# Searching point defects in crystals that contain antimony for a wanted change in volume per atom

Which of 11 point defects in crystals that contain antimony has a change in volume per atom of −1.419 %, within 0.100 %? The change in volume per atom is calculated with PBEsol in VASP, one candidate at a time.

From earlier calculations, the distance to the site's neighbours is already known for each candidate:

```
candidate    crystal structure                      defect  mean distance to neighbours (Å)
Al3InSb4                 P-43m                    6.25% Ge                           2.5115
GaIn2Sb2As                P3m1  Te-doped, cell of 24 atoms                           2.8508
Al3InSb3As                 R3m  Hg-doped, cell of 32 atoms                           2.7408
K2AgBiSb2                P-4m2  Pb-doped, cell of 24 atoms                           3.0051
Al3Ga3Sb2P4               Pmm2  Sn-doped, cell of 24 atoms                           2.5987
LaPtSb            half-Heusler  Sn-doped, cell of 24 atoms                           2.9088
BaSb2O6                  P-31m  Si-doped, cell of 27 atoms                           1.7990
Cu4SbAs                   P4mm   P-doped, cell of 24 atoms                           2.5596
Al4GaSb5                  Imm2                      10% Te                           2.7530
Ag3Sb                     Pmm2                    16.7% Mg                           2.9971
AlSb               zinc blende  As-doped, cell of 32 atoms                           2.5055
```

Earlier results for point defects in crystals that contain antimony show that those with a larger distance to the site's neighbours mostly have a larger change in volume per atom, and this guides the choice.

We start with Sn-doped LaPtSb. Its change in volume per atom comes out as 0.315 %. That is too high, so the next candidate should have a smaller distance to the site's neighbours: Al3InSb4 with 6.25% Ge, with 2.5115 Å. It gives −1.435 %. The search among the candidates therefore ends with this crystal, whose result lies within the tolerance.